# Locating the share of In replaced by Al that sets the density of GaInN2 (R-3m)

We searched for the share of In replaced by Al at which the density of GaInN2 (R-3m) equals 7.441 g/cm³ to within 0.100 g/cm³. All runs used PET-OMat-S+D3(BJ) as implemented in UPET. Only the settings 0, 25, 75 and 100 % can be computed.

The first run, at 100 %, gave 5.852 g/cm³. The search began at an extreme setting. That run gave a value below the target. All remaining candidates therefore lie on one side. The next run, at 75 %, gives 6.413 g/cm³.

A straight line through the last two runs reaches the target at about 29 %. The nearest available setting is 25 %, which gave 7.449 g/cm³. This meets the tolerance. In total, the search required three runs.